Using LAMMPS with Stillinger-Weber, I searched for the biaxial strain in the (100) plane at which the mean nearest-neighbour distance of Cd3HgSe2S2 (Pmm2) comes to 2.544 Å, within 0.002 Å. The runs are limited to the following settings: -1.5, -0.75, 0, +0.75 and +1.5 %.

Run 1 at +0.75 % comes out at 2.572 Å. The value so far is too high. Since stretching a crystal usually moves its atoms apart, the next run goes to 0 %, which gives 2.566 Å. Good direction, too small a step. At -0.75 % the result is 2.557 Å. Drawing a straight line through the last two results puts the target near -1.83 %. I ran the nearest setting, -1.5 %, and got 2.545 Å. Good enough. The search ends here, after four runs in total.